The aim is to find the shear strain between [100] and [010] that gives BaSrTi2O6 (Cm) a mean nearest-neighbour distance of 2.0600 Å, to within 0.0005 Å. We run calculations with WC in SIESTA to find it. The runs are limited to 0, +1.5, +3 and +4.5 %.

At +1.5 %, the first run gives 2.0688 Å. This is above the target. We cannot yet tell which way to move. A second run at 0 % gives 2.0706 Å. The result moved away from the target. We turn around and run at +3 %. It gives 2.0663 Å. The last step helped, but it was too small. The next run is at +4.5 %, further on. It gives 2.0597 Å. This result is within the tolerance. The search took four runs in total. By interpolation between the runs, the exact target of 2.0600 Å lies at about +4.43 %.